For RbSn2P3O12 (R-3), the volume per atom should reach 13.484 Å³, within 0.004 Å³. The task is to find the strain along [0001] under uniaxial stress at which this happens. Each run is a PBEsol calculation in VASP 6.6.1. Results can be computed for -0.8, 0, +0.8 and +1.6 %, but not for any other setting.

A first run is made at 0 %. It gives 13.511 Å³. So far the result is too high. Since stretching a crystal usually gives it more volume, the next setting should be −0.8 %. The run with −0.8 % gives 13.485 Å³. This value is close enough to 13.484 Å³. No further runs are needed.